Among 11 crystals with the fcc structure, which has an elastic constant C12 of 112.7 GPa? We accept a deviation of 10.0 GPa. The elastic constant C12 comes from SevenNet-l3i5 calculations in SevenNet 0.13.0, one candidate at a time. We already know the volumes per atom from earlier calculations. They are:

```
candidate  volume per atom (Å³)
Sb                       27.388
In                       27.628
Ti                       17.331
Au                       18.130
Ru                       13.979
Fe                       10.658
Li                       20.119
Pd                       15.462
Ir                       14.557
Ca                       42.275
Pt                       15.726
```

In crystals with the fcc structure, a larger volume per atom tends to come with a lower elastic constant C12. Earlier results show this, and it steers the next pick.

The first candidate is Pt. Its elastic constant C12 comes out as 224.1 GPa.

Since the value is too high, the next candidate has a larger volume per atom. That is Sb, with 27.388 Å³. Its result is 56.6 GPa.

Assuming a straight line through the last two results, the target lies at a volume per atom of about 23.482 Å³. We pick Li, whose volume per atom of 20.119 Å³ is closest, and get 13.1 GPa.

Li breaks the rule, since its result moved away from the target. The volume per atom alone does not decide. We continue. Since the value is too low, the next candidate has a smaller volume per atom. That is Ti, with 17.331 Å³. Its result is 108.9 GPa.

So this crystal is the one. The search took four runs.